# Exercise: screening crystals that contain nitrogen for a target volume per atom

Problem: which of 10 crystals that contain nitrogen has a volume per atom of 13.611 Å³, within 0.400 Å³? We calculate the volume per atom one candidate at a time, with PBE in VASP 6.6.1.

For all candidates, the mean atomic mass is known in advance. The values are as follows.

| candidate | mean atomic mass (u) |
|---|---|
| Hf3Si3N8 (C2) | 52 |
| TaNbCN (Pmm2) | 75 |
| RbTaCuN2 (P-4m2) | 72 |
| Al5InN6 (C2/m) | 28 |
| MgAl2N2F2 (F-43m) | 21 |
| Al3P3N8 (R-3m) | 20 |
| AlIn3Sb2N2 (Cmm2) | 80 |
| B6As2PN3 (P31m) | 24 |
| Ti5Nb2N7 (C2/m) | 37 |
| ZrHfN2 (Cm) | 74 |

Earlier results give us a guide for crystals that contain nitrogen. The mean atomic mass and the volume per atom mostly rise together in them. So a higher mean atomic mass points to a larger volume per atom.

First we take AlIn3Sb2N2. Its volume per atom is 22.845 Å³. This is too high. So we choose a crystal with a lower mean atomic mass: Al5InN6, with 28 u. It gives 9.270 Å³. The linear estimate gives a mean atomic mass of 45 u. The best match left is Hf3Si3N8, at 52 u. The calculation gives 11.846 Å³. A linear estimate from the last two results suggests a mean atomic mass of about 68 u. Among those left, RbTaCuN2 is nearest, at 72 u. Its result is 18.846 Å³. The results so far, together with the rule that guided the search, place the wanted crystal at a mean atomic mass between 52 u and 72 u. None of the untried candidates has a mean atomic mass in that range. The closest result was that of Hf3Si3N8, at 11.846 Å³. The search therefore ends here without a match.